Using PBE in VASP 6.6.1, we look for the pressure at which the lattice parameter a of Al2PBr (R-3m) comes to 3.749 Å, with a tolerance of 0.002 Å. Our runs are limited to the settings 0, 0.5, 1, 1.5 and 2 GPa.

We start at 0 GPa and obtain 3.785 Å.

So far the result is too high. We know that pressure usually shortens the lattice parameters. This points to 1 GPa, which yields 3.760 Å.

A straight line through the last two runs reaches the target at about 1.44 GPa. The nearest available setting is 1.5 GPa, which gives 3.748 Å.

This lies within the tolerance of the target, so the search ends after three runs.